# The effective electron mass of crystals that contain cadmium and a search for a set value

The task is to find which of 8 crystals that contain cadmium has an effective electron mass of 0.31 mₑ, to within 0.01 mₑ. We work through the candidates one by one. The calculations use PBE in the unnamed plane-wave code.

The following table gives the band gap of every candidate, taken from earlier calculations.

```
candidate      structure  band gap (eV)
V2ZnCdO7              C2            2.5
Mg2ZnCd3Se2S4       P3m1            1.5
K2Cd2I3Cl3         P-4m2            1.1
Ga2CdTe4             I-4            1.1
ZnCd4Se5            Imm2            0.6
Ba2ZnCdSe2O2          Pm            0.5
CdSO4             Pmn2_1            3.1
BaCdAsF           P4/nmm            1.0
```

I used a trend from earlier results for crystals that contain cadmium. In these, a larger band gap mostly comes with a larger effective electron mass.

1. The search begins with BaCdAsF. Its effective electron mass is 0.25 mₑ.
2. This is too low. So we pick a crystal with a larger band gap: K2Cd2I3Cl3, with 1.1 eV. It gives 0.31 mₑ.

This is within the tolerance of the target. So this is the crystal we were looking for.